The goal is a Fermi velocity of 2.791 ×10⁵ m/s for CoRuSiGe (P4mm), within 0.007 ×10⁵ m/s. We vary the biaxial strain in the (110) plane and calculate with r2SCAN in VASP. Calculations are available only at -3, -2, -1 and 0 %.

Run one uses 0 % and gives 2.858 ×10⁵ m/s.

The search began at an end of the available settings. That result exceeds the target. The next candidate is -2 %, on the only side left. It yields 2.792 ×10⁵ m/s.

The target is reached within the tolerance. In total, two runs were made.